The search covers 9 crystals that contain tin, with the goal of a band gap of 0.670 eV to within 0.100 eV. Candidates are calculated one by one with MS2 as implemented in VASP 6.6.1. Values of the volume per atom for the candidates are known from earlier calculations and are collected below.

```
candidate	structure	volume per atom (Å³)
CoCu2SnS4	Fmm2	19.33
Sn3As4	P-43m	27.28
Mg3Sn	Cu3Au type	22.09
TaInSn2O6	P4/mmm	13.58
Ba2TiSnO6	Fm-3m	13.39
CuAg5Sn6	P-3m1	21.57
Ge4Sn	I-4m2	25.20
Ge3SnO8	Immm	10.20
HfSnO4	Cmmm	12.26
```

The choice is guided by earlier results for crystals that contain tin, in which a larger volume per atom was mostly accompanied by a smaller band gap.

The calculation for TaInSn2O6, the first candidate, gives 1.622 eV. Because the last result is too high, the search moves to a crystal with a larger volume per atom, namely CoCu2SnS4 (19.33 Å³). The result is 0.583 eV. This is close enough to the target of 0.670 eV, and the search among the crystals ends here.